Which biaxial strain in the (001) plane gives GaB2AsN2 (Cm) a volume per atom of 10.139 Å³, within 0.020 Å³? We find out by calculation with LDA in VASP 6.6.1. Runs are available only at -1.2, 0, +1.2 and +2.4 %.

The starting point is 0 %. There the value is 9.812 Å³. At this point the value is too low. A known fact helps here: stretching a crystal usually gives it more volume. It points the search toward +1.2 %. The value for +1.2 % is 9.971 Å³. Draw a straight line through the last two results. It meets the target near +2.5 %. We run the nearest setting, +2.4 %, and get 10.136 Å³. The target was 10.139 Å³. This result lies within the tolerance, so we stop after three runs.